Determination of the pressure at which HgO (rock salt) attains a specified lattice parameter a

Which pressure gives HgO (rock salt) a lattice parameter a of 4.850 Å, to a tolerance of 0.008 Å? Runs with AM05 in Quantum ESPRESSO 7.5 settle the question. Results can be obtained at 0, 4, 8, 12 and 16 GPa and at no other setting.

A first run at 4 GPa gives 4.808 Å. The last value was too low, and pressure usually shortens the lattice parameters. Accordingly, 0 GPa is tried next and yields 4.855 Å. That result lies within the tolerance, and the search is complete.